This section seeks the biaxial strain in the (110) plane at which GaInSb2 (P-4m2) attains a density of 5.672 g/cm³, to within 0.010 g/cm³, using PBE as implemented in GPAW. Calculations are available only at -4.5, -3, -1.5 and 0 %, so the answer can be given only in terms of these settings.

The search begins at 0 %, where the calculation yields 5.394 g/cm³. The present value is too low. Given that stretching a crystal usually lowers its density, the appropriate step is towards -3 %, and the run at that setting returned 5.573 g/cm³. A linear estimate from the two latest runs gives about -4.7 % for the target, and the nearest available setting, -4.5 %, produces 5.672 g/cm³. No further calculation is required, as this result already lies within the tolerance.